Picking one of the crystals that contain caesium by its minimum direct gap

To find which of 11 crystals that contain caesium had a minimum direct gap of 0.8 eV (tolerance 0.1 eV), I calculated the minimum direct gap candidate by candidate using VASP 6.6.1 with PBEsol. The structures were not relaxed in these runs, as that had already been done with PBE.

For every candidate the mean atomic mass was already available, as listed below.

| candidate | structure | mean atomic mass (u) |
|---|---|---|
| CsTlBr3 | Fm-3m | 115.4 |
| Cs2AgAsCl6 | Fm-3m | 66.1 |
| Cs2BrCl | P4mm | 95.3 |
| CsKTeCl6 | F-43m | 56.9 |
| Cs2RbGe3I9 | P-3m1 | 114.1 |
| Cs2Au2Br3Cl3 | Fmm2 | 100.6 |
| Cs2ScInI6 | Fm-3m | 118.7 |
| Cs2TeCl6 | Fm-3m | 67.3 |
| Cs2Sn2I3Br3 | Pmmm | 112.4 |
| Cs2ScInF6 | Fm-3m | 54.0 |
| Cs2GePbI6 | P4/mmm | 130.7 |

Earlier results for crystals that contain caesium showed that those with a higher mean atomic mass mostly had a smaller minimum direct gap, so I used that to guide the choice.

The search began with Cs2RbGe3I9, for which I got 0.6 eV. The result was below the target, so the next candidate needed a lower mean atomic mass. I chose Cs2Sn2I3Br3 (112.4 u), which gave 0.4 eV. The step to Cs2Sn2I3Br3 led away from the target, against expectation, so the mean atomic mass did not tell the whole story. The search continued. Since the value was too low, I went for Cs2Au2Br3Cl3, with a lower mean atomic mass of 100.6 u. It came out at 0.8 eV. The result was within the tolerance, so the search among the crystals ended here after three runs.